The task is to find which of 12 point defects in crystals that contain nitrogen has a defect formation energy of 3.4 eV, within 0.3 eV. The defect formation energy is calculated for one candidate at a time with PBEsol in the unnamed plane-wave code.

Earlier calculations provide the outward shift of the neighbours for every candidate, as given in the following table.

```
candidate,crystal structure,defect,mean outward shift of neighbours (Å)
Hf2CN,P-3m1,"Hf vacancy, cell of 35 atoms",0.107
Zr5C3N2,R-3m,"N vacancy, cell of 39 atoms",0.052
Ca4In2N,I4_1/amd,"N vacancy, cell of 27 atoms",0.119
TaNbVN3,P-6,"V vacancy, cell of 35 atoms",0.073
NbVN2,Pmm2,"Nb-on-V antisite, cell of 32 atoms",0.045
Sc4InN3,P6_3/mmc,"Sc-on-In antisite, cell of 48 atoms",0.026
Ge2SiN4,Cc,"Si vacancy, cell of 27 atoms",0.124
YSc2InN4,I-4m2,"In vacancy, −0.75% biaxial strain in the (001) plane, cell of 39 atoms",0.120
Ge3Sn3N8,C2,"N vacancy (site 2 of 4), cell of 27 atoms",-0.137
Zr3InN2,P6_3/mmc,"N vacancy, cell of 35 atoms",0.065
AlGa3P2N2,P3m1,"P vacancy (next to 3 Al and 1 Ga), +2.4% biaxial strain in the (0001) plane, cell of 31 atoms",-0.059
SiGeSnN4,Pm,"Si-on-Sn antisite (site 1 of 2), cell of 28 atoms",-0.268
```

Earlier results for point defects in crystals that contain nitrogen show that those with a larger outward shift of the neighbours mostly have a higher defect formation energy. This trend guides the choice of candidates here.

First, the N vacancy in Zr3InN2 was calculated, giving 3.8 eV.

The result exceeds the target. The next candidate is therefore the N vacancy in Zr5C3N2, whose outward shift of the neighbours is smaller at 0.052 Å. Its result was 3.3 eV.

The result matches the target of 3.4 eV, so this is the crystal that was looked for. The search took two runs.